Which of 10 crystals of space group P-4m2 has a minimum direct gap of 3.049 eV, within 0.100 eV? To answer this, the minimum direct gap is computed for each candidate in turn, with HSE03 in VASP. Structural relaxation preceded these calculations and was performed with r2SCAN.

The following table gives the known mean atomic mass of every candidate.

```
candidate  mean atomic mass (u)
Ga2AsP                       61
SiGe7                        67
LuNbO4                       55
ScNbO4                       34
GaInAs2                      84
In2AsP                       84
GaAlN2                       31
LaNbO4                       49
GaInSb2                     107
B2BiAs                       76
```

Earlier results for crystals of space group P-4m2 show that a higher mean atomic mass mostly goes with a smaller minimum direct gap. This tendency guided the choice of candidates.

The first candidate is SiGe7, with a calculated minimum direct gap of 0.987 eV. Since the result is too low, GaAlN2 is chosen next for its lower mean atomic mass of 31 u. Its calculated value is 3.954 eV. A straight line through the last two results puts the target at a mean atomic mass of about 42 u. Of the remaining candidates, LaNbO4 comes nearest, with 49 u, and gives 3.101 eV. This crystal is therefore the one sought.